## Identifying a crystal with a prescribed cohesive energy among crystals with the zinc-blende structure

The goal was to identify which of 12 crystals with the zinc-blende structure has a cohesive energy of 5.002 eV/atom to within 0.100 eV/atom. For this purpose, the cohesive energy was calculated with RPA@HF in VASP, one candidate after another. The geometries underlying these results were relaxed with AFQMC in a preceding step.

Each candidate's mean atomic mass was known beforehand and is given in the table below.

```
candidate  mean atomic mass (u)
MgS                        28.2
ZnTe                       96.5
GaP                        50.3
CdTe                      120.0
SiGe                       50.4
BAs                        42.9
SnC                        65.4
GeC                        42.3
ZnS                        48.7
MgSe                       51.6
BeTe                       68.3
AlN                        20.5
```

Earlier results for crystals with the zinc-blende structure show that those with a higher mean atomic mass mostly have a lower cohesive energy, and this trend guided the choice among the candidates.

The initial calculation, for CdTe, gives 2.036 eV/atom.

This is below the target, so we turned to a crystal with a lower mean atomic mass, namely GeC (42.3 u), which gives 5.032 eV/atom.

With agreement within the tolerance, this crystal is the one sought, found after two runs.